### Identifying a crystal with a specified minimum direct gap among crystals of two elements

We looked for a minimum direct gap of 3.19 eV, within 0.20 eV, among 15 crystals of two elements. One candidate at a time was calculated with r2SCAN in VASP 6.6.1. The formation energy of each candidate is known from earlier calculations and is listed below.

| candidate | structure | formation energy (eV/atom) |
|---|---|---|
| Cu2O | Pn-3m | -0.51 |
| Si7Sn | Amm2 | 0.09 |
| ZrO2 | Pnma | -3.58 |
| TiGe | zinc blende | 0.35 |
| CaSe2 | I4/mmm | -1.35 |
| Al4C3 | R-3m | -0.29 |
| SiGe2 | Pmn2_1 | 0.02 |
| AlAs | wurtzite | -0.63 |
| CdSe | zinc blende | -0.75 |
| Si7Ge | R-3m | 0.01 |
| TiO2 | I4_1/amd | -3.37 |
| ZrO2 | C2/m | -3.71 |
| Si5Ge3 | P3m1 | 0.03 |
| CdP2 | P2_1/c | -0.19 |
| GaSb | zinc blende | -0.23 |

For crystals of two elements, earlier results indicate that the minimum direct gap is mostly smaller where the formation energy is higher. The choice of candidates follows this trend. Si5Ge3 was calculated first and gave a minimum direct gap of 0.90 eV. With the result below the target, we turned to CaSe2, whose formation energy of -1.35 eV/atom is lower. It yielded 0.92 eV. The value was too low. The next candidate, TiO2, has a lower formation energy of -3.37 eV/atom, and it gave 2.82 eV. Since the value was below the target, we chose a crystal with a lower formation energy. The choice was ZrO2 (C2/m), at -3.71 eV/atom, which gave 5.16 eV. A linear estimate from the last two results places the target near a formation energy of -3.42 eV/atom. The closest remaining candidate is ZrO2 (Pnma) (-3.58 eV/atom), which gave 4.86 eV. The search ended without a match. Given the results so far and the rule that guided the search, the wanted crystal should have a formation energy between -3.58 eV/atom and -3.37 eV/atom. None of the untried candidates falls within this interval. The closest result was that of TiO2, at 2.82 eV.